# Search over biaxial strain in the (001) plane for a wanted in-plane stress of InBN2 (P-4m2)

For InBN2 (P-4m2), the biaxial strain in the (001) plane was sought at which the in-plane stress equals −2.65 GPa, within 0.40 GPa. The answer was obtained from PET-OMAD-S calculations in UPET. Runs can only be carried out at the following settings: -1, -0.5, +0.5 and +1 %.

A first run was made at −0.5 % and gave −1.85 GPa. So far the value is too high. The next setting, −1 %, was picked on the side indicated by the fact that more stretching needs more tensile stress, and it gave −3.76 GPa. Neither −1 % nor −0.5 % gives a result within the tolerance, although the target of −2.65 GPa lies between their results and no available setting lies between them. The closest value, −1.85 GPa, was obtained with −0.5 %. The target would be reached at about −0.71 % on a straight line between the two.